The aim of this search is to find the strain along [0001] under uniaxial stress at which the volume per atom of KSrCO3F (P-6m2) reaches 17.15 Å³, within 0.03 Å³. Each setting is checked by a calculation with CHGNet 0.3.0 in the chgnet package. Calculations are limited to a fixed set of settings, namely 0, +1.5, +3 and +4.5 %.

The search begins at 0 %, where the calculation gives 16.62 Å³. The latest result is too low. The next setting is taken from the side indicated by the fact that stretching a crystal usually gives it more volume, so the search proceeds to +1.5 %, where the value is 16.79 Å³. A linear estimate based on the last two runs gives about +4.7 %, and the run at the nearest available setting, +4.5 %, results in 17.15 Å³. This meets the target within the allowed tolerance, and the search ends with three runs in total.

The table below lists every run described above, in the order in which it was made.

```
strain (%),volume per atom (Å³)
0,16.62
1.5,16.79
4.5,17.15
```